Among 8 crystals of space group P-4m2, one with a maximum zone-centre phonon frequency without LO shift of 324.3 cm⁻¹ to within 20.0 cm⁻¹ is sought. Candidates are calculated one after another, using r2SCAN in VASP.

The mean nearest-neighbour distance of each candidate is known from earlier calculations and is listed below.

```
candidate,mean nearest-neighbour distance (Å)
Al2CO,1.92
AlSbAs2,2.55
ZrHfO4,2.06
KIn3Sb2Te2,2.91
Cd2TeS,2.65
AlInAs2,2.51
CsKCdSe2,3.04
ScAl2Ga3N6,1.94
```

Within crystals of space group P-4m2, earlier results associate a larger mean nearest-neighbour distance mostly with a lower maximum zone-centre phonon frequency without LO shift, which guides the choice.

1. The first calculation, for ScAl2Ga3N6, gives 795.9 cm⁻¹.
2. This is above the target, so a crystal with a larger mean nearest-neighbour distance is taken next: Cd2TeS, with a mean nearest-neighbour distance of 2.65 Å. It gives 231.1 cm⁻¹.
3. Since the value falls short of the target, the search moves to a smaller mean nearest-neighbour distance and takes AlInAs2 (2.51 Å). Its result is 351.9 cm⁻¹.
4. From the last two results, a linear estimate locates the target at a mean nearest-neighbour distance of about 2.54 Å. AlSbAs2, at 2.55 Å, is the closest candidate left and gives 317.1 cm⁻¹.

This meets the target within the tolerance, and the crystal sought is thus identified.